This section searches 12 films with (11-20) faces that contain sulfur for one with an electron affinity of 3.637 eV, to within 0.070 eV. Candidates are calculated one at a time with PBEsol in GPAW 26.7.0. The geometries were taken from an earlier relaxation with r2SCAN. The following table collects the band gap of every candidate, taken from earlier calculations.

| candidate | crystal structure | film | band gap (eV) |
|---|---|---|---|
| Mg4Se3S(11-20) | P-6m2 | 8.9 Å | 2.279 |
| HgGeS(11-20) | P3m1 | 8.9 Å | 0.610 |
| HgPbS2(11-20) | R3m | 4.1 Å | 1.791 |
| Hg2SeS(11-20) | P3m1 | 6.4 Å | 1.104 |
| Hg2TeS(11-20) | R3m | 4.4 Å | 1.405 |
| YTlS2(11-20) | R-3m | 5.9 Å | 0.886 |
| GeSnSeS(11-20) | R3m | 4.0 Å | 1.127 |
| Pb2TeS(11-20) | R-3m | 8.9 Å | 1.109 |
| Zn2BeS3(11-20) | P3m1 | 3.7 Å | 3.615 |
| Ca3SeS2(11-20) | P-6m2 | 10.0 Å | 1.976 |
| NaYS2(11-20) | R-3m | 7.9 Å | 2.361 |
| ZnHgSeS(11-20) | R3m | 4.0 Å | 1.964 |

For films with (11-20) faces that contain sulfur, it is known from earlier results that the band gap and the electron affinity mostly move in opposite directions: those with a larger band gap tend to have a smaller electron affinity. This served as a guide in choosing. As a starting point, Hg2SeS(11-20) is calculated, giving an electron affinity of 4.555 eV. Since the result lies above the target, the next candidate should have a larger band gap. This is Mg4Se3S(11-20), with 2.279 eV, and its calculation gives 3.404 eV. By a linear estimate from the last two runs, the target lies at a band gap of about 2.041 eV. The calculation for the nearest remaining candidate, Ca3SeS2(11-20) with 1.976 eV, gives 2.451 eV. For Ca3SeS2(11-20), the value moved away from the target rather than towards it. The band gap therefore does not determine the outcome on its own, and the search goes on. With the result too low, GeSnSeS(11-20) is chosen next for its smaller band gap of 1.127 eV. It gives 3.582 eV. The result agrees with the target of 3.637 eV within the tolerance, and the search among the crystals ends here.